## Identification of a crystal with a given volume per atom from among crystals of space group P-1

From 11 crystals of space group P-1, a crystal is to be identified whose volume per atom is 15.4 Å³, within 1.0 Å³. The volume per atom is obtained one candidate at a time from PBE calculations in VASP 6.6.1.

Already known for all candidates is the mean atomic mass, listed in the table below.

```
candidate	mean atomic mass (u)
Sr2Al2O	49.0
CaB6	15.0
Ta5W3	182.0
HfSi2B2	51.3
Al2Cu	39.2
LaTlCl4	80.8
PtICl	119.1
Sr	87.6
ZnS	48.7
Si2Te4S	85.5
Ti3Si8	33.5
```

Earlier results for crystals of space group P-1 show that those with a higher mean atomic mass mostly have a larger volume per atom. This guides the choice of candidates. Starting with ZnS, the calculated volume per atom is 21.3 Å³. Since the value is too high, a candidate with a lower mean atomic mass is chosen, namely Ti3Si8 (33.5 u). The calculation gives 15.1 Å³. This crystal therefore satisfies the condition, and the search ends after two runs.